**Determination of the strain along [100] under uniaxial stress required for a given volume per atom of Cu2GeSe3 (Cc)**

Calculations with PET-OMat-S, carried out in UPET 0.3.1, are used to find the strain along [100] under uniaxial stress at which Cu2GeSe3 (Cc) has a volume per atom of 22.247 Å³, to within 0.009 Å³. At settings other than -1, -0.5, 0, +0.5 and +1 %, no runs could be done.

The calculation at -1 % serves as a starting point and gives 22.201 Å³. The current result is too low, and stretching a crystal usually gives it more volume. This fixes the side on which the next setting is chosen. At 0 % the calculation gives 22.296 Å³. Drawing a straight line through the two most recent results gives an estimate of about -0.52 %. At the nearest available setting, -0.5 %, the value is 22.247 Å³. This lies within the tolerance, and the search ends after three runs.